Which of these 12 crystals that contain nitrogen has a Young's modulus of 76.9 GPa, to within 10.0 GPa? To find out, we calculate the Young's modulus for one candidate at a time, using GFN1-xTB in tblite 0.8.0.

For each candidate, the volume per atom is already known from earlier calculations. The table that follows lists them.

| candidate | structure | volume per atom (Å³) |
|---|---|---|
| AlGa4As4N | R3m | 21.25 |
| ZrSi4GeN8 | F-43m | 9.77 |
| B6As5N | P31m | 11.68 |
| ScGa5N6 | Cm | 12.34 |
| Al5P4N | R3m | 19.81 |
| B4P3N | Pm-3m | 9.45 |
| TiIn3N4 | Pm-3m | 12.02 |
| Ti4MoN3 | P6_3/mmc | 11.54 |
| B2PN | R3m | 8.97 |
| HfSi4GeN8 | I-4 | 11.31 |
| Ti4CN3 | Pmmm | 9.37 |
| Al4Ga2As5N | P3m1 | 20.62 |

Among crystals that contain nitrogen, a larger volume per atom mostly goes together with a lower Young's modulus, as earlier results show. This gives us a useful hint for choosing the next candidate. To begin, we calculate B4P3N and obtain a Young's modulus of 323.8 GPa. Since the value exceeds the target, the next candidate should have a larger volume per atom. The calculation for Al5P4N, whose volume per atom is 19.81 Å³, gives 90.4 GPa. If we draw a straight line through the last two results, it reaches the target at a volume per atom of roughly 20.41 Å³. The closest remaining candidate is Al4Ga2As5N (20.62 Å³), which gives 68.5 GPa. Because this result is within the tolerance, this crystal is the one we were looking for.